**Setting the mean nearest-neighbour distance of NaAlTe2 (I4/mcm) by adjusting the strain along [100] under uniaxial stress**

Using SCAN in VASP, we look for the strain along [100] under uniaxial stress that brings the mean nearest-neighbour distance of NaAlTe2 (I4/mcm) to 2.8201 Å, within 0.0009 Å. Any answer must be taken from the settings that can actually be run, which are 0, +1.5, +3 and +4.5 %.

A first calculation at 0 % yields 2.8373 Å. The first run used the setting at one end of the range, and its value came out too high. That leaves only the settings on one side, so +1.5 % is tried next. It gives 2.8371 Å.

The result moved towards the target without reaching it, so +3 %, further along, is next. It yields 2.8284 Å. A linear estimate from the last two runs gives about +4.4 %. The nearest setting we can use is +4.5 %, and it yields 2.8195 Å. The result lies within the tolerance, which ends the search after four runs.